Which of 11 crystals that contain nitrogen has a Young's modulus of 329.48 GPa, to within 7.00 GPa? The Young's modulus is calculated with SevenNet-l3i5 in SevenNet, one candidate at a time. We begin with the formation energy of each candidate, known from previous calculations and set out below.

| candidate | structure | formation energy (eV/atom) |
|---|---|---|
| LaHo3N4 | Pm-3m | -1.608 |
| SiGe3N4O2 | P1 | -0.835 |
| Hf4TiCN4 | R3m | -1.636 |
| ZrMoN2 | P-6 | -0.828 |
| Ta2Mo2CN | I-4m2 | -0.422 |
| Ti3GaN2 | P6_3/mmc | -1.451 |
| Al3Ga2N5 | R3m | -1.063 |
| Zr2HfTiN4 | Cm | -1.652 |
| ScZr2Hf2AlN2 | P3m1 | -1.040 |
| AlN | zinc blende | -1.436 |
| Nb2VCN2 | I4mm | -0.782 |

Among crystals that contain nitrogen, a higher formation energy has mostly gone with a lower Young's modulus in earlier results, and this guides which candidate to try. Take Al3Ga2N5 first. Its calculated Young's modulus is 259.78 GPa. That is too low, so we turn to a crystal with a lower formation energy: Ti3GaN2, whose formation energy is -1.451 eV/atom. It gives 254.60 GPa. The value for Ti3GaN2 lies further from the target than before. The formation energy is evidently not all that counts, and we proceed. To bring the value up, we move to Zr2HfTiN4, whose formation energy of -1.652 eV/atom is lower. Its result is 331.89 GPa. With this result we have found the crystal sought, and the search ends.